# Finding the number of layers at which AuBr (P4_2/ncm) reaches a given minimum direct gap

For AuBr (P4_2/ncm), a minimum direct gap of 2.002 eV is wanted, with a tolerance of 0.020 eV. The number of layers is changed from run to run, and the minimum direct gap is calculated each time with r2SCAN+D3(BJ) in GPAW 26.7.0. It should be kept in mind that runs are possible at 1, 2, 3 and 4 layers and at no other settings.

First, the calculation is run at 4 layers, giving 1.878 eV. The search was started at an extreme setting, and the result came out too low. Only one direction is left open. With 3 layers, the next run yields 1.915 eV. The direction of the last step was correct, but a larger change is needed. The calculation is therefore repeated at 2 layers, and 2.015 eV is found. The result is close enough to the target, 2.002 eV, and no further runs are needed. In total, three runs were made.